Finding the pressure that gives AgCl (rock salt) the wanted minimum direct gap

Calculations with GFN1-xTB in tblite were used to determine the pressure for which AgCl (rock salt) reaches a minimum direct gap of 3.302 eV, within 0.010 eV. Calculations are available only at 0, 2, 4, 6 and 8 GPa, so the answer is limited to these settings.

Starting at 0 GPa, we obtain 3.131 eV. With the first run at an extreme setting giving too low a value, there was only one way to go, and 2 GPa was run next, giving 3.189 eV.

The last two runs, joined by a straight line, suggest roughly 5.9 GPa, and the nearest setting we could use, 6 GPa, yields 3.297 eV. The result falls within the tolerance, so no further runs are needed. In total the search took three runs.